Question: at which strain along [110] under uniaxial stress does the density of ZrHfN2 (P4/mmm) reach 10.457 g/cm³, within 0.005 g/cm³? Answered by calculations with PBE in VASP 6.6.1. Available settings for the runs: -1.5, -1, -0.5 and 0 %. No other values can be run.

At 0 % the first run gives 10.389 g/cm³. Value too low at this point. Because stretching a crystal usually lowers its density, the correction points toward −0.5 %. Run at −0.5 %: 10.423 g/cm³. A linear estimate gives about −1.00 %. Run at −1 %, nearest possible: 10.457 g/cm³. That meets the target 10.457 g/cm³ within tolerance. Search stopped after three runs.